The goal is a density of states near the Fermi level of 0.307 states/eV per atom, with a tolerance of 0.020 states/eV per atom. We go through 10 crystals of space group P3m1 one at a time and calculate the density of states near the Fermi level with rev-vdW-DF2 in Quantum ESPRESSO. We already know the mean atomic mass of each candidate. The values follow.

```
candidate	mean atomic mass (u)
ReSn2Se3S3	84.08
TaWTe2Se2	129.66
SiSn4C3	67.37
SiGe2C3	34.90
TiPt2Te3Se3	117.53
WSnTe4	135.49
V2GeSnC2	52.87
VWSe2S2	76.14
ZnSiPb2O5	65.32
ScGe2AsO5	38.35
```

Among crystals of space group P3m1, a higher mean atomic mass mostly goes with a higher density of states near the Fermi level, according to earlier results. The search uses this to choose among the candidates.

The search begins with TaWTe2Se2. Its density of states near the Fermi level comes out at 0.530 states/eV per atom. Since the value is too high, the next choice is VWSe2S2, with a lower mean atomic mass of 76.14 u. The calculation returns 0.541 states/eV per atom. The result for VWSe2S2 moves away from the target, against the rule of thumb, so the mean atomic mass does not decide the outcome alone. The search continues. Since the value is too high, the next choice is SiGe2C3, with a lower mean atomic mass of 34.90 u. The calculation returns 0.197 states/eV per atom. The last two results suggest, by a linear estimate, a mean atomic mass of about 48.09 u, so the next candidate is V2GeSnC2 (52.87 u). Its result is 0.776 states/eV per atom. We next calculate ScGe2AsO5, whose mean atomic mass of 38.35 u lies nearest to the estimate of about 38.31 u from a straight line through the last two results. It gives 0.291 states/eV per atom. With this result, the crystal matches the target, and the search finishes.